I wanted to find the biaxial strain in the (001) plane at which Hf3Co2Si3 (Cmcm) has a mean nearest-neighbour distance of 2.421 Å (tolerance 0.002 Å), so I ran UPET with PET-MAD-S 1.6 at several settings. Runs are possible only at -1, 0, +1 and +2 %.

I began with 0 %, which gave 2.433 Å.

The value so far was too high. Since stretching a crystal usually moves its atoms apart, I knew which side to go to, and the next run at −1 % gave 2.422 Å. This is close enough to 2.421 Å, and the search ended with that run.